At which strain along [0001] under uniaxial stress does the volume per atom of BaSi2 (CdI2 type) equal 25.802 Å³, within 0.040 Å³? The question is answered by HSE06 calculations in the unnamed plane-wave code. The admissible settings for a run are limited to -2.4, -1.2, 0, +1.2 and +2.4 %.

A first calculation at 0 % gives a value of 25.400 Å³.

At this stage the result was too low. It is known that stretching a crystal usually gives it more volume. Accordingly, the search moved to +1.2 %, where the calculated value was 25.613 Å³.

Drawing a straight line through the two latest results gives about +2.3 % for the target. The run is made at +2.4 %, the nearest available setting, and yields 25.826 Å³.

This satisfies the tolerance. In total the search comprised three runs.